# Finding the biaxial strain in the (010) plane at which Nb2B2SO7 (Cm) reaches a chosen volume per atom

For Nb2B2SO7 (Cm), the question is what biaxial strain in the (010) plane gives a volume per atom of 10.319 Å³, within 0.020 Å³. Runs at different settings were calculated in CP2K with PBE. Only a fixed set of settings is available for the runs, namely -3, -2, -1 and 0 %.

The first run, at 0 %, gives 10.490 Å³. The current result is too high. From physics it is known that stretching a crystal usually gives it more volume. Following this, the next run used −1 % and gave 10.327 Å³. This meets the target of 10.319 Å³ within the tolerance, and the search ends.